This search looks for the share of S replaced by Se that brings the Poisson's ratio of Li3SbS3 (R-3) to 0.172 within 0.003. All runs use PET-OMat-S in UPET 0.3.1. Only the settings 16.7, 50, 83.3 and 100 % were available for the runs.

The search begins at 83.3 %, with a result of 0.195. This is too high, and one run does not show which way to go, so a second run is made at 16.7 %. It gives 0.149. Linear estimation from the last two runs gives about 50 %. At 50 %, the closest setting available, the result is 0.172. This is within the tolerance, and the search ends after three runs.